The runs below search for the biaxial strain in the plane normal to [001] that gives Al2Cu (I4/mcm) a volume per atom of 14.40 Å³, allowing 0.06 Å³ either way. They were done with r2SCAN in the unnamed plane-wave code. Within this data set, results can only be looked up at -1.52, 0, +0.92, +0.96, +1.79 and +4.52 %.

The first run, at +1.79 %, gives 14.76 Å³.
So far the value is too high. It is known that stretching a crystal usually gives it more volume. This points to +0.96 % as the next setting, and the run there gives 14.58 Å³.
From a straight line through the last two points, the target lies at about +0.130 %. The run at 0 %, which is closest to that, gives 14.40 Å³.
Since this falls within the tolerance, the search is complete.

The runs described above are summarised in the table below, in the order in which they were performed.

| strain (%) | volume per atom (Å³) |
|---|---|
| 1.79 | 14.76 |
| 0.96 | 14.58 |
| 0 | 14.40 |